# Finding the isotropic strain that gives KNbO3 (cubic perovskite) the wanted minimum direct gap

I wanted to find the isotropic strain at which KNbO3 (cubic perovskite) had a minimum direct gap of 2.69 eV, to within 0.02 eV, and ran r2SCAN calculations in the unnamed plane-wave code to find it. Only the settings -1.17, 0, +1.5 and +5.32 % were available for runs, so I could not check anything in between.

I started at 0 %, which gave 2.63 eV.

Too low, and one point was not enough to know the direction. A second run at +5.32 % gave 2.24 eV.

A straight line through the last two runs reached the target at about −0.8 %. The nearest available setting was −1.17 %, which gave 2.70 eV.

That matched the target of 2.69 eV within the tolerance, so I stopped.